We wanted to find the biaxial strain in its plane at which Pt3Te2Se2S2 (single layer) had a band gap of 0.997 eV, give or take 0.020 eV. For that we ran PBEsol in CP2K. Only the settings -1, 0, +1 and +2 % are admissible for the calculations.

At +1 %, the starting point, the calculation gave 0.866 eV.

The value so far was too low. One point could not tell us the direction, so a second run at +2 % was needed, and it gave 0.988 eV.

This was close enough to 0.997 eV, so no further runs were needed.